Among 8 crystals of two elements, a crystal with a shear modulus of 101.4 GPa, within 5.0 GPa, was sought. The shear modulus was calculated for one candidate at a time with RPBE in VASP 6.6.1. The candidates and their mean nearest-neighbour distances, as obtained in earlier calculations, are as follows.

| candidate | structure | mean nearest-neighbour distance (Å) |
|---|---|---|
| SnTe | rock salt | 3.238 |
| TiRu | CsCl type | 2.684 |
| RuSi | CsCl type | 2.553 |
| ZrN | rock salt | 2.310 |
| WN2 | P-6m2 | 1.655 |
| PbTe | rock salt | 3.321 |
| CrN | rock salt | 2.099 |
| GaP | zinc blende | 2.404 |

Within crystals of two elements, earlier results link a larger mean nearest-neighbour distance to a lower shear modulus in most cases. The candidates were chosen on this basis. Starting with CrN, the shear modulus comes out as 115.7 GPa. This is above the target, so a crystal with a larger mean nearest-neighbour distance was chosen next: ZrN, whose mean nearest-neighbour distance is 2.310 Å. It gives 142.2 GPa. The result for ZrN moved away from the target, contrary to the rule of thumb, so the mean nearest-neighbour distance alone does not determine the outcome. The search was continued. To lower the result, a candidate with a larger mean nearest-neighbour distance was selected: TiRu, with 2.684 Å. It gives 104.0 GPa. This crystal is the one sought, and the search ends after three runs.